Search over biaxial strain in the (0001) plane for a target volume per atom in TaNb3C2N2 (R-3m)

We have been determining, by calculation with PBE in VASP 6.6.1, which biaxial strain in the (0001) plane gives TaNb3C2N2 (R-3m) a volume per atom of 11.22 Å³ to within 0.02 Å³. Only the settings -1.6, -0.8, 0, +0.8 and +1.6 % were available for runs, and no values between them have been computed.

The search opened with a run at −1.6 %, which gave 10.83 Å³. The value obtained so far was too low, and since stretching a crystal usually gives it more volume, the search moved to 0 %, which gave 11.02 Å³. Following a straight line through the previous two results, we expected to meet the target at about +1.68 %. The closest available setting, +1.6 %, gave 11.22 Å³. That is close enough to the target of 11.22 Å³, and no further runs were needed.